**Finding a target elastic constant C11 among crystals of space group I4/mmm**

In this exercise I search 11 crystals of space group I4/mmm for an elastic constant C11 of 367.60 GPa, within 10.00 GPa, calculating one candidate at a time with PBEsol in the unnamed code.

The table below lists the formation energy of each candidate, taken from earlier calculations.

\begin{tabular}{lr}
\hline
candidate & formation energy (eV/atom) \\
\hline
AlCuPd2 & -0.6473 \\
Nb8Sn & -0.0507 \\
NbNi2Si2 & -0.6563 \\
InAu2 & -0.1575 \\
Al4CuMo & -0.1843 \\
AlCuPt2 & -0.7149 \\
Al4CuW & -0.1076 \\
Y2CuO4 & -2.7655 \\
Sc2CuO4 & -2.6070 \\
Ga7In & 0.0373 \\
Ce2CuO4 & -2.7203 \\
\hline
\end{tabular}

In earlier results for crystals of space group I4/mmm, the formation energy and the elastic constant C11 mostly move in opposite directions: a higher formation energy usually means a lower elastic constant C11. I let this guide the search.

I begin the search with Al4CuW and obtain 160.22 GPa. I need a higher value, so I go to a crystal with a lower formation energy. For Sc2CuO4, with -2.6070 eV/atom, I get 392.97 GPa. I need a lower value, so I go to a crystal with a higher formation energy. For AlCuPt2, with -0.7149 eV/atom, I get 310.61 GPa. At this point I have to report that the search found nothing. From the rule I followed and the results collected, the formation energy of the wanted crystal should lie between -2.6070 eV/atom and -0.7149 eV/atom. No candidate still on my list has a formation energy in that range. For comparison, the closest result was Sc2CuO4's, 392.97 GPa.